The density of Pb2SeS (Pmm2) as a function of biaxial strain in the (001) plane: locating the target

This part of the work searches over biaxial strain in the (001) plane for Pb2SeS (Pmm2) until its density matches 8.518 g/cm³ to within 0.020 g/cm³, using PBEsol calculations in VASP 6.6.1. For now, the set of settings we can run is limited to -4.5, -3, -1.5 and 0 %.

At 0 %, the starting point, the result is 8.050 g/cm³.
Our current value is too low, and stretching a crystal usually lowers its density. That tells us which side to search, so the next setting was -1.5 %, giving 8.200 g/cm³.
Drawing a straight line through the last two results puts the target near -4.7 %. We ran the closest available setting, -4.5 %, and got 8.512 g/cm³.
That is within the tolerance, so the search ends here after three runs.